In this exercise we look among 17 crystals of space group Pmc2_1 for one with a refractive index of 2.390, within 0.050. The refractive index is calculated for one candidate at a time with PBEsol in the unnamed plane-wave code.

The following table shows the band gap for each candidate, as obtained in earlier calculations.

| candidate | band gap (eV) |
|---|---|
| ZnAlNO | 1.92 |
| ZnBeTe2 | 1.58 |
| AlCdNO | 0.78 |
| MgCdTe2 | 1.48 |
| CaF2 | 6.32 |
| AlBN2 | 3.94 |
| HfTiO4 | 2.78 |
| ZnBeS2 | 3.12 |
| MgZnSe2 | 1.81 |
| GaAlP2 | 1.32 |
| CaAlNO | 1.85 |
| MoSnO5 | 1.24 |
| CdPbTe2 | 0.63 |
| Ba2Cl3F | 4.92 |
| Cs2Sn2Br5Cl | 2.30 |
| AlInP2 | 1.41 |
| GaAlN2 | 2.96 |

For crystals of space group Pmc2_1, earlier results suggest that a larger band gap mostly goes with a lower refractive index. This trend helps us decide which candidate to try next. The calculation for CaF2, our first candidate, yields 1.519. Since we are below the target, the next candidate should have a smaller band gap. We choose ZnBeS2, whose band gap is 3.12 eV, and get 2.399. The search among the crystals is complete, since this one meets the target of 2.390.